Out of 10 crystals of space group P4/mmm, which one has a Young's modulus of 334 GPa within 9 GPa? Candidates are calculated one at a time with AM05 in SIESTA 5.4.2 to answer this. Here are the values of volume per atom for the candidates, all from earlier calculations:

| candidate | volume per atom (Å³) |
|---|---|
| KBaI2Br | 55.2 |
| YScCu2 | 18.2 |
| Ba2ScTaO6 | 13.9 |
| HfSF2 | 20.5 |
| YAlN2 | 12.0 |
| Ba2ZrSnO6 | 14.5 |
| ZrSF2 | 21.2 |
| MgZr2As3Cl | 21.7 |
| TiSF2 | 17.6 |
| CsPbIF2 | 32.5 |

In earlier results for crystals of space group P4/mmm, those with a larger volume per atom have mostly had a lower Young's modulus, and this guides the choice here. First up is YScCu2, with a result of 108 GPa. The value falls short, so the next choice is Ba2ScTaO6, whose volume per atom of 13.9 Å³ is smaller. Its result is 257 GPa. That is too low, so the next candidate should have a volume per atom that is smaller: YAlN2, with 12.0 Å³. It gives 335 GPa. Since this meets the target value 334 GPa, the search is finished.